**AlAgSe2 (I-42d): finding the right share of Se replaced by S for a target mean nearest-neighbour distance**

Here's the question. At what share of Se replaced by S does the mean nearest-neighbour distance of AlAgSe2 (I-42d) reach 2.330 Å, within 0.004 Å? We answer it with LDA calculations in CP2K 2026.2. We can't pick any setting we like. We can run at 0, 25, 50, 75 and 100 %, and only there.

Let's begin at 75 %. We get 2.320 Å.

That's too low. One run doesn't tell us which way to go. So we try 50 % next. It gives 2.342 Å. Look at 50 % and 75 %. They are next to each other, and 2.330 Å lies between their results. But neither is within the tolerance. 75 % is closer, with 2.320 Å. If we join the two results with a straight line, we reach 2.330 Å at roughly 64 %.